## Selecting from crystals of space group Im-3m that contain rhodium by mean nearest-neighbour distance

Which of 11 crystals of space group Im-3m that contain rhodium has a mean nearest-neighbour distance of 2.7954 Å, within 0.0100 Å? The mean nearest-neighbour distance is calculated for one candidate at a time with PBEsol in VASP. Known values of mean atomic mass for the candidates are listed in the following table.

```
candidate  mean atomic mass (u)
Mg4AuRh3                  75.37
Al4RhIr3                  98.44
ZnAl3Rh4                  69.75
Al4Ni3Rh                  48.36
Rh3Ru5                   101.76
Sc4Ag3Rh                  75.79
Al4NiRh3                  59.42
Ta3NbRh12                116.92
TaNb3Rh12                105.91
Al4Rh3Ir                  76.11
Zn3AlRh4                  79.35
```

For crystals of space group Im-3m that contain rhodium, previous results indicate that the mean nearest-neighbour distance is mostly larger where the mean atomic mass is higher. The choice of candidates is guided accordingly.

The search starts with Sc4Ag3Rh, and the result is 2.8842 Å. The value lies above the target. Moving to a lower mean atomic mass, the next choice is Al4NiRh3 (mean atomic mass: 59.42 u), with the result 2.5574 Å. A linear estimate places the target at a mean atomic mass of about 71.34 u. The closest remaining choice, ZnAl3Rh4 with 69.75 u, returns 2.5727 Å. The value lies below the target. Moving to a higher mean atomic mass, the next choice is Mg4AuRh3 (mean atomic mass: 75.37 u), with the result 2.6973 Å. The search is concluded without success. On the evidence so far, and following the rule that directed the search, a mean atomic mass between 75.37 u and 75.79 u would be required. No candidate yet untried lies in that interval. The result nearest to it was 2.8842 Å, obtained for Sc4Ag3Rh.